### The strain normal to the plane of LaP (rock salt) as a function of biaxial strain in the (001) plane: locating the target

For LaP (rock salt), we are looking for the biaxial strain in the (001) plane that gives a strain normal to the plane of 0.39 % within 0.08 %. Each run is a PBE+D3(BJ) calculation in CP2K 2026.2. Only -3, -1.5, +1.5 and +3 % are open to us as settings for the runs.

The first run, at +1.5 %, gives -0.41 %. So far the result is too low. Since a crystal that is stretched in a plane usually gets thinner across it, we moved to -1.5 % next, and that gave 0.41 %. This is close enough to the target of 0.39 %, and we stop after two runs.